We looked for a crystal among 13 crystals that contain aluminium whose elastic constant C44 is 26.3 GPa, with a tolerance of 3.0 GPa. Each candidate was calculated in turn with SevenNet-l3i5 in SevenNet 0.13.0.

For each candidate, the formation energy is known from previous calculations:

```
candidate            formation energy (eV/atom)
AlGa2Sb2As (P3m1)                       −0.2032
Al3Ga2Sb2P3 (R3m)                       −0.3308
Al3CuAg (P3m1)                          −0.0732
Al6AsN5 (P31m)                          −1.0779
LaAl2BiO6 (P4/mmm)                      −2.6637
Al3InO6 (R-3)                           −2.5355
Mg3Al2S6 (R3)                           −1.2484
MnAlCoNi (P4mm)                         −0.3528
Al2PbC2 (P-3m1)                          0.3659
AlInO3 (R-3c)                           −2.1899
Sc4AlGeC2 (P-6m2)                       −0.5804
Ta2Al3Rh (P6_3/mmc)                     −0.5894
Sc2AlN3 (P-3m1)                         −1.6513
```

For crystals that contain aluminium, a higher formation energy usually goes along with a lower elastic constant C44, based on earlier results. This helped us choose the next candidate.

We started with Sc4AlGeC2, which gives 63.6 GPa. The value is above the target, so we picked Al2PbC2, which has a higher formation energy (0.3659 eV/atom). Its result is 16.8 GPa. A linear estimate based on the last two results gives a formation energy of about 0.1738 eV/atom. Of the remaining crystals, Al3CuAg is closest at −0.0732 eV/atom, and its result is 18.0 GPa. Since this is too low, the next candidate should have a lower formation energy. We chose Al3Ga2Sb2P3 (−0.3308 eV/atom) and got 29.6 GPa. The linear estimate from the last two results is a formation energy of about −0.2575 eV/atom. We chose AlGa2Sb2As, the nearest of those left at −0.2032 eV/atom, and got 18.8 GPa. So the search stops here. To reach the target of 26.3 GPa, the formation energy would need to lie between −0.3308 eV/atom and −0.2032 eV/atom, judging from our results and the rule behind the search. None of the untried candidates has a formation energy in that window. The nearest result came from Al3Ga2Sb2P3, at 29.6 GPa.